We look for a crystal among 14 crystals that contain germanium whose minimum optical phonon frequency is 180 cm⁻¹, to within 5 cm⁻¹. Each candidate is calculated separately with PBEsol, using the unnamed code. We begin from values obtained in earlier calculations. The volume per atom of each candidate is shown below.

| candidate | structure | volume per atom (Å³) |
|---|---|---|
| Pt6SiGe2 | P-62m | 14.9 |
| Si4GeC5 | P3m1 | 10.6 |
| Ti6SiGe2 | P-62m | 15.7 |
| NiPdGe2 | P2_1/m | 14.5 |
| BaGe5 | P6/mmm | 22.0 |
| SiGe | P-6m2 | 21.3 |
| SiGeO4 | I4_1md | 8.6 |
| HfSi3Ge2N8 | Cc | 12.1 |
| Pd6SiGe2 | P-62m | 14.4 |
| GeO2 | P4_12_12 | 14.9 |
| SiGe2C3 | P3m1 | 11.4 |
| GeO2 | rutile | 9.4 |
| Si4GeC3 | P-43m | 12.6 |
| SiGe2Sn3 | P3m1 | 28.0 |

For crystals that contain germanium, earlier results indicate that the minimum optical phonon frequency is mostly lower when the volume per atom is larger. The next candidate is chosen with this in mind. For Si4GeC5, the first candidate, the minimum optical phonon frequency is 130 cm⁻¹. That is too low, so a crystal with a smaller volume per atom is next: SiGeO4, with a volume per atom of 8.6 Å³. It gives 183 cm⁻¹. This crystal is therefore the one we were looking for, and the search ends after two runs.